At which strain along [111] under uniaxial stress does the transverse strain of MnCoRhGe (F-43m) reach 0.50 %, within 0.05 %? Calculations with r2SCAN in the unnamed code are used to find out. Results can be obtained at -2, -1, +1 and +2 %, but not at intermediate settings.

Starting at +1 %, the calculation returns -0.26 %.
The current result is too low, and a crystal that is stretched in one direction usually shrinks across it. This points to -2 % as the next setting. The run there gives 0.53 %.
The search ends here, after two runs. The result is within the tolerance.
Exactly 0.50 % would correspond, by interpolation, to about -1.89 %.